# Finding a wanted band gap among crystals that contain arsenic

In this section I look among 11 crystals that contain arsenic for one whose band gap is 2.23 eV, to within 0.07 eV. Each candidate was calculated in turn with GLLB-SC, using GPAW 26.7.0. Before these calculations, I relaxed the structures with a different method, PBEsol. The candidates and their known mean atomic masses are as follows.

```json
[
  {"candidate": "Al2GaAs2P (P3m1)", "mean atomic mass (u)": 50.8},
  {"candidate": "AlInAsP (R3m)", "mean atomic mass (u)": 61.9},
  {"candidate": "AlGaSbAs (Pmm2)", "mean atomic mass (u)": 73.3},
  {"candidate": "AlGa3AsP3 (Cm)", "mean atomic mass (u)": 50.5},
  {"candidate": "AlBAs2 (R3m)", "mean atomic mass (u)": 46.9},
  {"candidate": "Al3AsP2 (Imm2)", "mean atomic mass (u)": 36.3},
  {"candidate": "Zn2Sn2AsP3 (C2)", "mean atomic mass (u)": 67.0},
  {"candidate": "AlGaIn2As4 (Cm)", "mean atomic mass (u)": 78.3},
  {"candidate": "Al4SbAs2P (I-4)", "mean atomic mass (u)": 51.3},
  {"candidate": "Al4Sb3As (Cm)", "mean atomic mass (u)": 68.5},
  {"candidate": "AlGa2As3 (I-4m2)", "mean atomic mass (u)": 65.2}
]
```

Earlier results for crystals that contain arsenic show that those with a higher mean atomic mass mostly have a smaller band gap. I use this to guide the choice of the next candidate.

The search starts with AlInAsP. Its band gap is 1.73 eV.

Since the value falls short of the target, the next candidate should have a lower mean atomic mass. I chose Al2GaAs2P (50.8 u) and obtained 2.26 eV.

This crystal is the one sought, and two runs were enough to find it.